Finding the biaxial strain in the (001) plane that gives KLaTi2O6 (Amm2) a wanted strain normal to the plane

Question: at what biaxial strain in the (001) plane is the strain normal to the plane of KLaTi2O6 (Amm2) equal to 1.4 %, within 0.1 %? Method: PBEsol calculations with VASP. Keep in mind that runs can be done at -2, -1, +1 and +2 % and nowhere in between.

The first run, at −1 %, gives 0.7 %. Because a crystal that is stretched in a plane usually gets thinner across it, a value that is too low points to −2 %. That run gives 1.4 %. That is close enough to the target of 1.4 %, and we are done after two runs.